This section looks for the biaxial strain in the (010) plane that gives Ga6SbAs3PN (Cm) a volume per atom of 22.120 Å³, within 0.030 Å³. All runs use PBE in the unnamed code. Calculations are available only at -1, -0.5, 0, +0.5 and +1 %.

Run 1 is at 0 % and gives 21.799 Å³. A result that is too low calls for a change of setting. The change is chosen because stretching a crystal usually gives it more volume. +1 % is taken next. It yields 22.100 Å³. This meets the target. At +1 % the value is 22.100 Å³. The search took two runs.